The goal is a Fermi velocity of 3.816 ×10⁵ m/s, within 0.010 ×10⁵ m/s, for FeCo (CsCl type), and the setting we vary is the pressure. All runs use PBEsol in GPAW 26.7.0. The calculations can only be carried out at 0, 5, 10 and 15 GPa, so the answer has to come from among these settings.

The search begins at 0 GPa, where the value is 3.845 ×10⁵ m/s. Since the extreme setting we began with gave a value that was too high, the search could only proceed in one direction. Running 10 GPa next gave 3.739 ×10⁵ m/s.

Fitting a straight line through the two most recent results gives about 2.7 GPa, and the nearest setting, 5 GPa, yields 3.793 ×10⁵ m/s. The search ends without a setting that meets the tolerance. The target of 3.816 ×10⁵ m/s lies between the results for the neighbouring settings 0 GPa and 5 GPa, but neither comes close enough. The nearer of the two is 5 GPa, with 3.793 ×10⁵ m/s, and a straight line between the two results reaches the target at about 2.8 GPa.

Below, each run mentioned in the text appears once, in the same order as it was made.

| pressure (GPa) | mean Fermi velocity (×10⁵ m/s) |
|---|---|
| 0 | 3.845 |
| 10 | 3.739 |
| 5 | 3.793 |